The question was which of 12 crystals that contain nitrogen has a Young's modulus of 143.14 GPa, within 10.00 GPa. The Young's modulus had to be calculated with PBE in CP2K for one candidate at a time.

The table below lists the volume per atom of each candidate, as known from earlier calculations.

```
candidate    structure  volume per atom (Å³)
Ca3PN            Pm-3m                 21.08
YSc2N3            Immm                 12.64
Hf2SN2        P6_3/mmc                 14.18
InN          rock salt                 13.26
ZrSiCN          P4/mmm                 11.24
K2CaIN          P4/mmm                 31.55
WPN               P3m1                 12.44
YN         zinc blende                 18.45
Mg4SnN4          P-43m                 13.81
SiGe5N8          F-43m                 10.08
Sr6BiPN2         Fm-3m                 27.81
TaN          rock salt                 10.60
```

Among crystals that contain nitrogen, a larger volume per atom has mostly gone together with a lower Young's modulus in earlier results, and this guided the search.

1. Starting with Sr6BiPN2, I obtained a Young's modulus of 90.79 GPa.
2. That is too low, so I took a crystal with a smaller volume per atom next: Ca3PN, with a volume per atom of 21.08 Å³. It gave 125.58 GPa.
3. Joining the last two results by a straight line suggests a volume per atom of about 17.68 Å³. I took YN (18.45 Å³), the nearest of those left, and obtained 89.18 GPa.
4. The result for YN moved away from the target, against the rule of thumb, so the volume per atom is evidently not all that counts. I continued the search nonetheless. To bring the value up, the next crystal needed a smaller volume per atom. I took Mg4SnN4, with 13.81 Å³, and the result was 142.83 GPa.

This is the crystal sought. The search took four runs in total.